Calculations with HSE06@PBE in GPAW 26.7.0 are used to find the strain along [11-20] under uniaxial stress at which the minimum direct gap of Al3GaO6 (R3) comes to 6.61 eV, within 0.01 eV. Structural relaxation had been done earlier, with PBEsol. Calculations can be run only at the settings -2, -1, 0, +1 and +2 %, so the answer has to be taken from among these values.

A first run is made at 0 %. It gives 6.71 eV.

This is too high. With only one run, the direction is not yet known, so a second run is made at +2 %. It gives 6.50 eV.

Following a straight line through the last two runs, the target lies near +1.0 %. The next run uses +1 %, the nearest setting, and gives 6.61 eV.

The target, 6.61 eV, is reached within the tolerance, so the search ends.